One at a time, 11 films that contain silicon are calculated with PBE in VASP until one has a minimum direct gap of 0.57 eV, within 0.10 eV. Earlier calculations give the mean nearest-neighbour distance of each candidate:

| candidate | crystal structure | film | mean nearest-neighbour distance (Å) |
|---|---|---|---|
| ZnSiO3(100) | C2/m | 5.9 Å | 1.7299 |
| MgSiN2(11-20) | R3m | 9.3 Å | 1.7759 |
| CdSiN2(11-20) | R3m | 6.3 Å | 1.8211 |
| NaLiSi4N6(110) | – | 9 Å, Na at the surface | 1.7869 |
| ZrSiN2O(010) | Cc | 11.5 Å | 1.7278 |
| Si2CN4(100) | Aea2 | 8.3 Å | 1.4818 |
| Si4SO7(110) | – | 12 Å, S at the surface | 1.7954 |
| CuSi2P3(11-20) | P3m1 | 3.8 Å | 2.1871 |
| Mg2Si(110) | antifluorite | 9.0 Å | 2.7085 |
| ZnSiN2(11-20) | R-3m | 8.5 Å | 1.8541 |
| HfSiC2(10-10) | P6_3mc | 5.8 Å | 1.9466 |

For films that contain silicon, earlier results link a larger mean nearest-neighbour distance to lower values of minimum direct gap in most cases, which guides the choice of candidate.

Calculated first, CuSi2P3(11-20) gives 0.96 eV.

The value is too high, so Mg2Si(110) is tried next for its larger mean nearest-neighbour distance of 2.7085 Å. It gives 0.58 eV.

This crystal is the one looked for, found after two runs.